Which of 11 crystals with the antifluorite structure has an elastic constant C12 of 95.2 GPa, to within 3.0 GPa? The elastic constant C12 is calculated for one candidate after another with PET-MAD-S 1.6 in UPET 0.3.1.

Listed here is formation energy for the candidates, as found in earlier calculations.

| candidate | formation energy (eV/atom) |
|---|---|
| Al2Pd | -0.6165 |
| In2Au | -0.2883 |
| Ag2Pb | 0.3251 |
| Ga2Pt | -0.6275 |
| Zn2Ge | 0.0624 |
| Mg2Sb | -0.2775 |
| Li2Pb | -0.1059 |
| Zn2Sn | 0.1503 |
| Mg2Si | -0.2075 |
| Zn2Pt | -0.4219 |
| Ga2Au | -0.2404 |

For crystals with the antifluorite structure, earlier results indicate that elastic constant C12 mostly falls where formation energy is higher. The search uses this to pick candidates. The first candidate is Zn2Ge, with an elastic constant C12 of 58.0 GPa. Since the result is too low, Mg2Sb is chosen next for its lower formation energy of -0.2775 eV/atom, and it gives 39.3 GPa. Contrary to the rule of thumb, the value for Mg2Sb lies further off, so formation energy does not settle everything. The search goes on from here. Since the result is too low, Al2Pd is chosen next for its lower formation energy of -0.6165 eV/atom, and it gives 96.6 GPa. Here the result is within the tolerance around the target 95.2 GPa, so this is the crystal sought.